### Screening crystals of four elements by effective hole mass

The task is to find, among 11 crystals of four elements, one whose effective hole mass is 1.3 mₑ within 0.1 mₑ. The effective hole mass comes from r2SCAN+D3(BJ) calculations in the unnamed code, run for one candidate at a time. These runs start from structures that had already been relaxed with r2SCAN.

For each candidate, the band gap from earlier calculations is as follows.

| candidate | structure | band gap (eV) |
|---|---|---|
| KScTi2O6 | Amm2 | 2.873 |
| La3Ge2N3O4 | I-4m2 | 0.930 |
| SiGe2SnO8 | C2 | 3.665 |
| YSc5In2N8 | R3m | 1.014 |
| MgZn2Cd2Te5 | R3m | 1.296 |
| La3Si2N3O4 | I-4m2 | 1.441 |
| Cs2Sn2Br5Cl | Pmc2_1 | 2.840 |
| TiGeN2O | Cc | 2.968 |
| Ga2In4As3P3 | Cm | 0.634 |
| Mg2Cd2Te3S | Cm | 1.661 |
| AlIn3AsP3 | Cm | 1.388 |

The choice follows a trend seen in earlier results for crystals of four elements: those with a larger band gap mostly have a larger effective hole mass as well. First up is TiGeN2O. Its effective hole mass comes out at 1.9 mₑ. The result is above the target, so I moved to a crystal with a smaller band gap, namely Cs2Sn2Br5Cl at 2.840 eV. It gives 1.3 mₑ. The value is acceptably close to 1.3 mₑ, which makes this crystal the answer.